The task is to find, among 11 crystals of space group R-3c, one with a longitudinal speed of sound of 3.9 km/s within 0.3 km/s. Candidates are calculated one by one with PET-MAD-S 1.6 in UPET.

Earlier calculations give the mean nearest-neighbour distance of each candidate:

```
candidate	mean nearest-neighbour distance (Å)
TeO3	1.932
Al2Te3	2.782
Al2O3	1.857
ScBSe3	2.106
SeO3	1.807
Al2S3	2.379
MgSiO3	1.683
Al2Se3	2.527
SO3	1.670
ScBS3	1.975
WO3	1.898
```

For crystals of space group R-3c, earlier results link a larger mean nearest-neighbour distance to a lower longitudinal speed of sound in most cases. The choice of the next candidate follows this trend. The first candidate is ScBSe3, with a longitudinal speed of sound of 4.9 km/s. The result is too high. A crystal with a larger mean nearest-neighbour distance follows, Al2S3 at 2.379 Å, and gives 8.0 km/s. This goes against the rule of thumb: the value for Al2S3 lies further from the target. Other factors besides the mean nearest-neighbour distance play a part. Since the value lies above the target, Al2Te3 is chosen next for its larger mean nearest-neighbour distance of 2.782 Å. It yields 4.1 km/s. This is the crystal that was looked for, and the search stops here.